Picking one of the crystals of two elements by its mean nearest-neighbour distance

We have 12 crystals of two elements to choose from. We want one with a mean nearest-neighbour distance of 2.327 Å, give or take 0.070 Å. Each candidate is calculated in turn with PBEsol in VASP 6.6.1.

For each candidate we already know the mean atomic mass. The table lists it.

```
candidate,structure,mean atomic mass (u)
RuO2,I4_1/amd,44.4
Si6Ge,R3m,34.4
PtMo2,R32,129.0
Ti2Cu3,I4/mmm,57.3
SiBi7,Pm-3m,186.4
CdTe,rock salt,120.0
SrCa,Pmmm,63.8
LaSm,P4/mmm,144.6
WB4,Immm,45.4
In2Ag,I4/mcm,112.5
MgF2,P4_2/mnm,20.8
B2O3,P3_121,13.9
```

We can lean on earlier results for crystals of two elements. In those, crystals with a higher mean atomic mass mostly had a larger mean nearest-neighbour distance. The choice follows this trend. Our first calculation is for PtMo2. It gives 2.749 Å. The result is too high. We move to a lower mean atomic mass and take In2Ag (112.5 u). It gives 2.898 Å. The rule of thumb fails for In2Ag. Its result is further from the target. Other things matter besides the mean atomic mass. We go on. We are above the target. So we look for a lower mean atomic mass. SrCa, at 63.8 u, gives 3.922 Å. For SrCa, the value went the wrong way. The rule of thumb did not hold here. The mean atomic mass is only part of the story, so we continue. We are above the target. So we look for a lower mean atomic mass. B2O3, at 13.9 u, gives 1.372 Å. A straight line through the last two results puts the target at a mean atomic mass of about 32.6 u. Of the crystals left, Si6Ge comes nearest, at 34.4 u. It gives 2.357 Å. That is close enough to 2.327 Å. This crystal is the one we wanted.